For InCuO2 (R-3m), the pressure is changed until the mean nearest-neighbour distance is 1.9341 Å, within 0.0010 Å. All runs are done with PBE in VASP. Only the values 0, 1.5, 3 and 6 GPa can be sampled in the calculations.

At 0 GPa, the first run gives 1.9425 Å.

The value is too high at this point. We moved to 3 GPa, since pressure usually brings the atoms closer together. The new value is 1.9306 Å.

From a straight line through the last two points, the target lies at about 2.1 GPa. The run at 1.5 GPa gives 1.9364 Å.

No setting meets the target. The settings 1.5 GPa and 3 GPa are neighbours, and the target of 1.9341 Å lies between their results. Neither result is within the tolerance. The closest is 1.5 GPa, with 1.9364 Å. A straight line between the two results reaches the target at about 2.1 GPa.